We search for the pressure at which the density of Al6CoCu4Ru (P2/m) reaches 6.135 g/cm³ within 0.010 g/cm³, computing each run with PBEsol in VASP. We restrict the calculations to the settings 0, 1.5, 3, 4.5 and 6 GPa, since the setup admits no others.

At 1.5 GPa, the first calculation yields 5.956 g/cm³. So far the value is too low. We know that pressure raises the density. The next run therefore uses 4.5 GPa and returns 6.079 g/cm³. A straight line through the two latest runs points to about 5.9 GPa. The closest available setting, 6 GPa, returns 6.137 g/cm³. That meets the tolerance, so no further run is needed.

Below we list the runs described so far, one row per run, in order of execution.

| pressure (GPa) | density (g/cm³) |
|---|---|
| 1.5 | 5.956 |
| 4.5 | 6.079 |
| 6 | 6.137 |